The aim is to find the share of Zn replaced by Mg at which the mean nearest-neighbour distance of ZnS (wurtzite) reaches 2.465 Å within 0.005 Å. Each run uses PBE in VASP. Only the settings 0, 12.5, 50, 87.5 and 100 % are available for calculation.

At 50 %, the first run yields 2.385 Å.

This value is too low. One run does not show which way to move, so a second run is made at 0 %. It gives 2.357 Å.

The last step went the wrong way. The next run is at 100 %, on the other side, and gives 2.463 Å.

This is within the tolerance. The search is complete.

The runs described above are summarized below in the order in which they were performed.

```
share replaced (%)	mean nearest-neighbour distance (Å)
50	2.385
0	2.357
100	2.463
```